We have 9 crystals with the wurtzite structure and want the one whose band gap is 1.09 eV, within 0.10 eV. Each candidate gets its own LDA calculation in the unnamed code, one after another.

Here is the volume per atom for each candidate, taken from earlier calculations:

| candidate | volume per atom (Å³) |
|---|---|
| BN | 5.76 |
| ZnS | 18.59 |
| AgI | 31.98 |
| CdS | 23.85 |
| TaN | 12.53 |
| GaP | 19.58 |
| MgO | 11.40 |
| GaN | 11.05 |
| AlP | 20.05 |

For crystals with the wurtzite structure, earlier results show that the volume per atom and the band gap mostly move in opposite directions, with a larger volume per atom going along with a smaller band gap, and that guides the search.

Our first pick is BN. It comes out at 4.93 eV. The value lies above the target. A crystal with a larger volume per atom should help, so CdS (23.85 Å³) is next, giving 1.03 eV. So this is the crystal we were looking for.